## A target maximum zone-centre phonon frequency without LO shift among crystals of three elements

Which of 15 crystals of three elements has a maximum zone-centre phonon frequency without LO shift of 146.85 cm⁻¹, within 20.00 cm⁻¹? The maximum zone-centre phonon frequency without LO shift is calculated with SevenNet-0 in SevenNet 0.13.0 for one candidate at a time.

The mean nearest-neighbour distance of the candidates, as obtained in earlier calculations, is summarised in the following table.

```json
[
  {"candidate": "Ca6SnO8", "structure": "Fm-3m", "mean nearest-neighbour distance (Å)": 2.275},
  {"candidate": "CoNiB", "structure": "Fmmm", "mean nearest-neighbour distance (Å)": 2.122},
  {"candidate": "TaCo6W", "structure": "P4/mmm", "mean nearest-neighbour distance (Å)": 2.556},
  {"candidate": "ZrHf3O8", "structure": "P1", "mean nearest-neighbour distance (Å)": 2.089},
  {"candidate": "TiWSi4", "structure": "Amm2", "mean nearest-neighbour distance (Å)": 2.554},
  {"candidate": "In3Ag5O4", "structure": "Pm", "mean nearest-neighbour distance (Å)": 2.143},
  {"candidate": "FeNi2Pt", "structure": "R-3m", "mean nearest-neighbour distance (Å)": 2.540},
  {"candidate": "Ni2PdPt", "structure": "Pmm2", "mean nearest-neighbour distance (Å)": 2.593},
  {"candidate": "LiInO", "structure": "P4/mmm", "mean nearest-neighbour distance (Å)": 2.183},
  {"candidate": "YNiBi", "structure": "half-Heusler", "mean nearest-neighbour distance (Å)": 2.814},
  {"candidate": "NaIF2", "structure": "R-3m", "mean nearest-neighbour distance (Å)": 2.115},
  {"candidate": "NaPt3C", "structure": "P6/mmm", "mean nearest-neighbour distance (Å)": 2.310},
  {"candidate": "TaNbMo4", "structure": "F-43m", "mean nearest-neighbour distance (Å)": 2.791},
  {"candidate": "Zr3Si3N8", "structure": "R-3m", "mean nearest-neighbour distance (Å)": 1.974},
  {"candidate": "Ga5InAs6", "structure": "R3", "mean nearest-neighbour distance (Å)": 2.505}
]
```

Among crystals of three elements, a larger mean nearest-neighbour distance mostly goes with a smaller value of maximum zone-centre phonon frequency without LO shift, according to earlier results. The search makes use of this.

First, Ga5InAs6 is calculated, giving a maximum zone-centre phonon frequency without LO shift of 217.21 cm⁻¹. Because the result is too high, Ni2PdPt is calculated next. Its mean nearest-neighbour distance of 2.593 Å is larger, and it yields 220.30 cm⁻¹. Contrary to the rule of thumb, Ni2PdPt lies further from the target than the previous candidate. Other factors besides the mean nearest-neighbour distance evidently matter, and the search goes on. To bring the value down, the next candidate is TaNbMo4, with a larger mean nearest-neighbour distance of 2.791 Å. Its result is 268.52 cm⁻¹. The calculation for TaNbMo4 did not bring the result closer to the target, which shows that factors other than the mean nearest-neighbour distance play a part. The search goes on. Because the result is too high, YNiBi is calculated next. Its mean nearest-neighbour distance of 2.814 Å is larger, and it yields 151.28 cm⁻¹. This is the crystal that was looked for, and the search ends.